This section finds the biaxial strain in its plane that gives W2MoSe2S4 (single layer) a minimum direct gap of 1.35 eV. The tolerance is 0.02 eV. RPBE calculations in GPAW 26.7.0 are used. All structures had first been relaxed using PBEsol. Calculations can be done at 0, +1, +2 and +4 % only.

First run: +2 %, giving 1.54 eV. The result exceeds the target. With one point the direction is unknown, so we try +4 %, which gives 1.35 eV. This lies within the tolerance. The search stops here, after two runs.